**A scan over the share of Ga replaced by Al to reach a wanted formation energy for LiGaO2 (Pna2_1)**

For LiGaO2 (Pna2_1), we look for the share of Ga replaced by Al at which the formation energy comes to -2.356 eV/atom within 0.040 eV/atom. All runs use r2SCAN and are done in VASP. Runs can be done at 0, 25, 50, 75 and 100 %, but not at any setting in between or beyond.

The search begins at 50 %, with a result of -2.637 eV/atom. That is too low, and one run does not show which way to go, so a second run is made at 75 %. It gives -2.831 eV/atom.

From a straight line through the two latest results, the target should be reached at about 14 %. Running at 25 %, the nearest option, gives -2.444 eV/atom. Still short of the target in the same direction, we continue to 0 %, which gives -2.252 eV/atom. The search ends without a match. The neighbouring settings 0 % and 25 % give results on either side of -2.356 eV/atom, and neither falls within the tolerance. Closest is 25 %, at -2.444 eV/atom. Drawing a straight line between them puts the target at roughly 14 %.